Strain along [001] under uniaxial stress and the volume per atom of WSiGeO6 (P2)

At which strain along [001] under uniaxial stress does the volume per atom of WSiGeO6 (P2) reach 17.62 Å³, within 0.01 Å³? Calculations with MACE-MPA-0 in MACE answer this. Only the settings -1.5, 0, +1.5 and +3 % are available for runs.

The first run, at 0 %, gives 17.47 Å³.

The value so far is too low. It is known that stretching a crystal usually gives it more volume. The next run therefore used +3 % and gave 17.62 Å³. The value falls within the tolerance. The search took two runs in all.